# Which of the nitrogen-doped crystals has the wanted gap between filled and empty levels

The target is a gap between filled and empty levels of 0.34 eV, within 0.03 eV. There are 12 nitrogen-doped crystals to choose from. Each is calculated in turn with PBE in Quantum ESPRESSO 7.5. Earlier calculations report the change in volume per atom for all candidates. The values are collected in the following table.

```
candidate,crystal structure,defect,change in volume (%)
Ba2ZrPbO6,P4/mmm,"N-doped, cell of 40 atoms",0.546
HfTi2GeO8,P2/m,"N-doped, cell of 24 atoms",0.771
BaTiO3,Amm2,"N-doped, cell of 30 atoms",1.343
SiC,R3m,"N-doped, cell of 40 atoms",-0.471
SiPbO3,cubic perovskite,"N-doped, cell of 40 atoms",0.005
MgZnO2,R3m,"N-doped, +3% biaxial strain in the (0001) plane, cell of 28 atoms",-0.064
TiO2,I4_1/amd,"N-doped, +2.4% biaxial strain in the (001) plane, cell of 30 atoms",0.260
C,diamond,"N-doped, cell of 54 atoms",0.372
In4AsP3,Pm,"N-doped, cell of 32 atoms",-2.901
SiSn3O8,R-3,"N-doped, cell of 24 atoms",0.653
La2O3,P-3m1,"N-doped, cell of 30 atoms",0.598
Ga3In3As4P2,C222,"N-doped, cell of 24 atoms",-4.148
```

We choose candidates using a trend in earlier results for nitrogen-doped crystals. In these, the gap between filled and empty levels is mostly larger when the change in volume per atom is larger.

For N-doped In4AsP3, the first candidate, the calculated gap between filled and empty levels is 0.00 eV.

The value falls short of the target. N-doped SiC, whose change in volume per atom is larger at -0.471 %, is calculated next. It gives 0.00 eV.

This is too low, so the next candidate has a larger change in volume per atom: N-doped HfTi2GeO8, with 0.771 %. It gives 0.63 eV.

Joining the last two results by a straight line points to a change in volume per atom near 0.199 %. N-doped TiO2 is nearest among those left, with 0.260 %, and gives 0.73 eV.

For N-doped TiO2, the value moved away from the target. The rule of thumb fails here, and the change in volume per atom alone does not decide the result. The search continues. Since the value is too high, we move to a smaller change in volume per atom. The candidate is N-doped MgZnO2 (-0.064 %), which gives 0.35 eV.

This matches the target of 0.34 eV. The search stops with this crystal.